We're looking through 15 films that contain beryllium for an ionisation energy of 6.0 eV, with a tolerance of 0.1 eV. The ionisation energy of each candidate is calculated with HSE06@PBE in GPAW 26.7.0 as we go. One thing to keep in mind is that the structures were relaxed beforehand with a different method, r2SCAN. From earlier calculations we already know the band gap of each candidate:

| candidate | crystal structure | film | band gap (eV) |
|---|---|---|---|
| CaBe2As2(11-20) | P-3m1 | 5.8 Å | 1.44 |
| BeF2(0001) | P3_121 | 8.8 Å | 9.44 |
| ZnBeHgTe3(010) | Cm | 6.4 Å | 2.30 |
| Zn2BeTeS2(010) | Imm2 | 3.9 Å | 2.78 |
| BeCdSn2P4(100) | I-4 | 5.7 Å | 1.49 |
| MgBeHgS3(11-20) | P3m1 | 3.9 Å | 3.49 |
| MgBe2As2(11-20) | P-3m1 | 7.5 Å | 1.73 |
| Na2Be2O3(001) | P2_1/c | 9.8 Å | 4.63 |
| BeSiAs2(110) | I-42d | 11.3 Å | 1.08 |
| Zn2BeSeS2(11-20) | P3m1 | 7.5 Å | 3.67 |
| BeS(10-10) | wurtzite | 11.8 Å | 4.52 |
| BeSe(110) | zinc blende | 9.2 Å | 3.11 |
| ZnBeCdSe3(11-20) | P3m1 | 7.9 Å | 2.85 |
| Zn2BeS3(11-20) | P3m1 | 7.3 Å | 4.15 |
| BeCd4Te3Se2(010) | Cm | 6.5 Å | 2.34 |

Because earlier results for films that contain beryllium show a larger band gap mostly paired with a higher ionisation energy, the band gap guides which candidate to try. First up is CaBe2As2(11-20), at 4.5 eV. Below the target. Next is MgBeHgS3(11-20), whose band gap is larger at 3.49 eV, giving 6.6 eV. Drawing a straight line through these two points, the target falls near a band gap of 2.90 eV. Closest among the remaining crystals is ZnBeCdSe3(11-20) (2.85 eV), which gives 6.4 eV. If the change between the last two results were linear, the target would sit at a band gap of about 1.57 eV. Among those left, BeCdSn2P4(100) is closest at 1.49 eV. It gives 4.9 eV. A straight line through the last two results puts the target at a band gap of about 2.49 eV. Of the candidates left, BeCd4Te3Se2(010) is nearest, at 2.34 eV, and gives 6.0 eV. That matches 6.0 eV, so the search ends here after five runs.